# Finding the biaxial strain in the (100) plane that gives ZrGeO4 (Pmn2_1) a target minimum direct gap

We want the biaxial strain in the (100) plane at which ZrGeO4 (Pmn2_1) has a minimum direct gap of 4.0 eV, give or take 0.1 eV. The runs below use HSE06@PBE in GPAW. The crystal structures were relaxed beforehand with r2SCAN, not with the method used for these values. Only the following settings are available for the runs: -1.5, 0, +1.5 and +3 %.

The run at 0 % is the starting point, and it yields 3.8 eV. This falls short of the target. To find out which way to move, the next run is at +1.5 %, and it comes out at 3.6 eV. From the last two results, a straight line hits the target at roughly -1.5 %. The nearest setting, -1.5 %, gives 4.0 eV. The result is within the tolerance around the target, which ends the search after three runs.